# Progress on adjusting strain along [110] under uniaxial stress to bring the volume per atom of V5SiB2 (I4/mcm) to a target value

Using r2SCAN in VASP 6.6.1, we search for the strain along [110] under uniaxial stress that brings the volume per atom of V5SiB2 (I4/mcm) to 11.226 Å³, accepting any result within 0.010 Å³. The calculations can be done at 0, +1, +2 and +3 % and at no other settings.

At +3 %, the starting point, the result is 11.287 Å³. Our current value was too high. Physics helps here: stretching a crystal usually gives it more volume. That fixes the side of the next setting, +1 %, and the run there gave 11.156 Å³. A straight line through the last two runs reaches the target at about +2.1 %. The nearest setting available is +2 %, and it gives 11.221 Å³. This is within the tolerance. The search ends at +2 %, with 11.221 Å³, after three runs in total.

The table below lists all runs described above, in the order in which they were made.

| strain (%) | volume per atom (Å³) |
|---|---|
| 3 | 11.287 |
| 1 | 11.156 |
| 2 | 11.221 |